From a set of 10 crystals that contain selenium, a crystal with an elastic constant C11 of 209 GPa, within 4 GPa, is to be found by successive PBE+D3(BJ) calculations with the unnamed code.

Below, the candidates are given with the mean nearest-neighbour distance known from earlier calculations.

| candidate | mean nearest-neighbour distance (Å) |
|---|---|
| PtSeS (P3m1) | 2.452 |
| Zr2SeS3 (P3m1) | 2.577 |
| Bi2TeSe (P3m1) | 3.029 |
| Nb2Mo2TeSe7 (P3m1) | 2.577 |
| Zr2Te3Se (P3m1) | 2.834 |
| Ga2Tl2TeSe3 (P3m1) | 2.641 |
| Hf2SeS3 (P3m1) | 2.562 |
| NaBiSe2 (R-3m) | 2.956 |
| Ti2SeS3 (P3m1) | 2.429 |
| WTeSe (P-6m2) | 2.631 |

For crystals that contain selenium, it is known from earlier results that the elastic constant C11 is mostly lower where the mean nearest-neighbour distance is larger. This relation is applied when candidates are chosen.

A value of 157 GPa is obtained for Nb2Mo2TeSe7, the first candidate. The result lies below the target, and the next candidate is therefore PtSeS, whose mean nearest-neighbour distance is smaller at 2.452 Å. A value of 210 GPa is obtained. This crystal is therefore the one sought, and the search was ended after two runs.